At what thickness of a film with (0001) faces does the mean nearest-neighbour distance of Ga3Pt2 (P-3m1) reach 2.554 Å, to within 0.001 Å? This question is addressed here by calculations with PBEsol in the unnamed code. The set of settings at which calculations were possible is limited to 5.3, 10.5, 15.8 and 21 Å.

At 5.3 Å, the initial run yields 2.579 Å. A value that is too high at an extreme setting leaves only one direction open. Accordingly, 15.8 Å was examined next, and it gave 2.554 Å. With this result inside the tolerance, the search is complete after two runs.